The task: find the biaxial strain in the (001) plane at which GaTlAsP (Pmm2) has a volume per atom of 25.68 Å³, within 0.04 Å³. We calculate with PBE in GPAW. Here the calculation accepts only a few settings, namely -1.5, -0.75, 0, +0.75 and +1.5 %.

Our first setting is 0 %. It gives 26.07 Å³. The last value is too high, and stretching a crystal usually gives it more volume. So we step to -1.5 %, where the calculation returns 25.66 Å³. With this value inside the tolerance, the search is complete after two runs. If we interpolate between the runs, exactly 25.68 Å³ lies at about -1.427 %.